Selecting a crystal from the films with (010) faces that contain sulfur by its electron affinity

Among 12 films with (010) faces that contain sulfur, we searched for one with an electron affinity of 4.47 eV, within 0.06 eV, calculating one candidate at a time with the unnamed code at the PBEsol level. From earlier calculations, the band gap is available for all candidates. These values are listed below.

| candidate | crystal structure | film | band gap (eV) |
|---|---|---|---|
| Li3AlGa2Se3S3(010) | Cm | 11.0 Å | 1.9 |
| K4HfCS6(010) | Imm2 | 17.0 Å | 1.6 |
| Bi2Sb2Te5S(010) | Cm | 4.3 Å | 1.3 |
| CaZrS3(010) | Pnma | 7.4 Å | 1.4 |
| YS2(010) | C2/m | 8.5 Å | 1.7 |
| SrS3(010) | Aea2 | 8.1 Å | 1.4 |
| Mg6Se5S(010) | C2/m | 11.5 Å | 1.2 |
| Mg2CdSeS2(010) | Cmc2_1 | 3.6 Å | 2.9 |
| ZnCd2Hg3Te3S3(010) | Cm | 13.0 Å | 0.5 |
| InAgS2(010) | Pna2_1 | 8.2 Å | 1.2 |
| PdSeS(010) | Pca2_1 | 5.9 Å | 0.8 |
| Sc2TeS2(010) | Immm | 5.1 Å | 1.6 |

For films with (010) faces that contain sulfur, earlier results indicate that the electron affinity is mostly smaller where the band gap is larger. We use this to guide the choice. Calculated first, Li3AlGa2Se3S3(010) has an electron affinity of 3.78 eV. With the result below the target, we turned to Mg6Se5S(010), whose band gap of 1.2 eV is smaller, and found 3.80 eV. Since the result falls short of the target, we moved to a smaller band gap and calculated ZnCd2Hg3Te3S3(010) (0.5 eV), obtaining 4.76 eV. On a linear estimate, the target should be met at a band gap near 0.7 eV. PdSeS(010), with a band gap of 0.8 eV, is the nearest of the remaining crystals and gives 4.46 eV. This crystal is therefore the one that was looked for, and the search ends after four runs.